This entry searches for the pressure at which the lattice parameter c of MgH2O2 (P-3m1) is 4.439 Å, allowing 0.008 Å. PBE+D3(BJ) calculations in SIESTA 5.4.2 supply the values. Runs are possible only at the following settings: 0, 1.5, 3 and 6 GPa.

I start at 0 GPa, which gives 4.507 Å. The value so far is too high. Since pressure usually shortens the lattice parameters, the next run moves to 3 GPa, which gives 4.417 Å. With the target between the runs at 0 GPa and 3 GPa, the next one is at 1.5 GPa, giving 4.455 Å. No setting reaches the target of 4.439 Å within the tolerance. The neighbouring settings 1.5 GPa and 3 GPa give results on either side of it, but neither is close enough. The closest is 1.5 GPa, with 4.455 Å. A straight line between the two results reaches the target at about 2.1 GPa.